At what biaxial strain in the (001) plane does the mean nearest-neighbour distance of PdSi (Pnma) come to 2.4733 Å, within a tolerance of 0.0009 Å? This is settled by calculations at the PBE level in SIESTA. Calculations are, however, available only at -1.5, -0.75, 0, +0.75 and +1.5 %, so the answer must be drawn from these settings alone.

A first calculation at +1.5 % produces 2.4754 Å. It is known that stretching a crystal usually moves its atoms apart. As the result obtained so far is too high, the search moves accordingly to 0 %, where the value is 2.4668 Å. The target lies between the results at 0 % and +1.5 %, so the next run is at +0.75 %, between the two. It gives 2.4708 Å. Between the neighbouring settings +0.75 % and +1.5 % the result passes through the target of 2.4733 Å, but neither setting brings it within the tolerance. The nearest result is that of +1.5 %, namely 2.4754 Å. Interpolating linearly, the target would be reached at approximately +1.16 %.